The task is to find which of 10 crystals that contain zinc has a density of 7.7 g/cm³, within 0.1 g/cm³. The density is calculated for one candidate at a time, with PBE in VASP. The mean atomic mass needs no calculation here. The known values are listed below.

| candidate | structure | mean atomic mass (u) |
|---|---|---|
| Zn3Se | Im-3m | 68.8 |
| ZnSe3 | Cu3Au type | 75.6 |
| ZnCd3O4 | P-43m | 58.3 |
| ZnInC2N2 | P-1 | 38.7 |
| ZnSe7 | Fm-3m | 77.3 |
| ZnPbF | Pmmn | 97.2 |
| ZnAg3Sb | Pm-3m | 102.2 |
| ZnSeS | Pmmm | 58.8 |
| Zn2F | P6/mmm | 49.9 |
| MgZnBeCdTe4 | P1 | 90.2 |

The candidates are crystals that contain zinc. For such crystals that contain zinc, earlier results link a higher mean atomic mass with a higher density in most cases. The choice relies on this link.

The search starts with Zn3Se. The result is 5.7 g/cm³.

Too low. The next pick is ZnPbF, whose mean atomic mass is higher, at 97.2 u. The result is 7.7 g/cm³.

ZnPbF reaches the target of 7.7 g/cm³ with 7.7 g/cm³. That took two runs.